Which of 15 crystals that contain gallium has a volume per atom of 25.21 Å³, within 0.80 Å³? The volume per atom is calculated for one candidate at a time with r2SCAN in VASP. Below, the mean atomic mass is listed for each candidate. These values are already known.

| candidate | structure | mean atomic mass (u) |
|---|---|---|
| Sc2Ga3InN6 | P-3m1 | 41.5 |
| Ga4SbAs2P | P3m1 | 72.7 |
| Al2Ga5Sb4P3 | R3m | 70.2 |
| AlGaRh2 | Heusler | 75.6 |
| Ga3InAs4 | P-43m | 78.0 |
| LaGa3Rh | I4mm | 90.2 |
| MnGa4 | Im-3m | 66.8 |
| GaAuTe2 | I-42d | 130.5 |
| Ga2InSbAsP | Cm | 80.3 |
| Ga3InSb4 | P3m1 | 101.4 |
| Ga2CuAgSe4 | I-42m | 78.3 |
| Al2Ga3InSb6 | Cm | 92.4 |
| GaInAs2 | Fd-3m | 83.6 |
| GaCuSe2 | P4/mmm | 72.8 |
| GaNi5P | P4/mmm | 56.3 |

Earlier results for crystals that contain gallium show that those with a higher mean atomic mass mostly have a larger volume per atom. This guides the choice among the candidates. Starting with AlGaRh2, we obtain a volume per atom of 13.36 Å³. To raise the result, we choose Ga3InSb4, whose mean atomic mass of 101.4 u is higher. The calculation gives 30.45 Å³. A straight line through the last two results puts the target at a mean atomic mass of about 93.5 u. Of the remaining candidates, Al2Ga3InSb6 comes nearest, with 92.4 u, and it gives 30.11 Å³. The result is above the target. We turn to Ga3InAs4, whose mean atomic mass is lower at 78.0 u, and obtain 24.13 Å³. The last two results, joined by a straight line, reach the target at a mean atomic mass of about 80.6 u. Next comes Ga2InSbAsP, the closest left at 80.3 u, which gives 25.58 Å³. This crystal is therefore the one sought, and the search ends after five runs.